### Search over pressure for a target band gap in NaN3 (R-3m)

Calculations with r2SCAN in GPAW were used to determine at which pressure the band gap of NaN3 (R-3m) comes to 4.11 eV, within 0.03 eV. Runs are available at 0, 2.5, 5, 7.5 and 10 GPa and at no other settings, which means the setting in question can only be one of these.

The first run, at 0 GPa, gives 4.50 eV. The first run sat at one end of the available settings, and its value came out too high. That left settings on one side only, so the search moved to 5 GPa, which gave 4.24 eV. A straight line through the last two runs reaches the target at about 7.5 GPa, so the nearest available setting, 7.5 GPa, is taken next and gives 4.12 eV. The result is within the tolerance of the target, which concludes the search.

Each run mentioned above appears in the table that follows, listed in the sequence in which it was made.

| pressure (GPa) | band gap (eV) |
|---|---|
| 0 | 4.50 |
| 5 | 4.24 |
| 7.5 | 4.12 |